Finding the strain along [1-100] under uniaxial stress that gives MoSe2 (P6_3/mmc) the wanted mean nearest-neighbour distance

We want the strain along [1-100] under uniaxial stress at which MoSe2 (P6_3/mmc) has a mean nearest-neighbour distance of 2.5124 Å, within 0.0010 Å. The calculations for this are done with PBE+D3(BJ) in GPAW. Only the settings -2.25, -1.5, -0.75 and 0 % can be used for the runs, so we have to pick from this list.

The calculation at -0.75 % comes first and gives 2.5201 Å.

So far the value is too high. Here some physics helps: stretching a crystal usually moves its atoms apart. Following that, we try -1.5 % and get 2.5146 Å.

We moved in the right direction, but not far enough yet. The next run is at -2.25 %, and it gives 2.5092 Å.

So the search ends without a match. The target, 2.5124 Å, lies between the results of the neighbouring settings -2.25 % and -1.5 %, and neither is close enough. Of the two, -1.5 % comes closest with 2.5146 Å. If we join the two results with a straight line, it crosses the target at about -1.81 %.